**Thickness of a film with (10-10) faces and the electron affinity of AlAs (wurtzite)**

This part of the data set records a search for the thickness of a film with (10-10) faces that brings the electron affinity of AlAs (wurtzite) to 3.776 eV, to within 0.002 eV, using calculations with PBE in VASP 6.6.1. The settings available for runs are 3.5, 7, 10.5 and 14 Å, and each run uses exactly one of them.

The search begins at 3.5 Å, where the result is 3.233 eV.

The search began at one end of the settings, where the result turned out too low. Only one direction was left open after that, and the following run, at 10.5 Å, gave 3.775 eV.

As this lies within the tolerance of the target, the search ended at this point.